Which of 12 crystals of space group Cm reaches a volume per atom of 12.782 Å³, within 0.400 Å³? We compute candidates one by one using PBEsol in SIESTA 5.4.2.

We already have the mean atomic mass of each candidate, listed here:

| candidate | mean atomic mass (u) |
|---|---|
| K2IBrO6 | 38.1 |
| Ge4Se3S5 | 57.3 |
| Mg6Te4SeS | 63.9 |
| TiTaNbVO8 | 41.7 |
| Si2GeC | 35.2 |
| InAuSn | 143.5 |
| Mn2CuAsSe4 | 70.5 |
| PdWSi | 106.1 |
| Ge3Sn5Pb2 | 122.6 |
| InAgSn | 113.8 |
| InCuSn | 99.0 |
| Ga4SbAs2P3 | 64.3 |

Among crystals of space group Cm, a higher mean atomic mass mostly goes with a larger volume per atom, according to earlier results. The search uses this to pick candidates. The calculation for InCuSn, our first pick, gives 21.202 Å³. Above target, so a lower mean atomic mass is next: TiTaNbVO8 (41.7 u) gives 12.710 Å³. This crystal fits 12.782 Å³, so the search closes after two runs.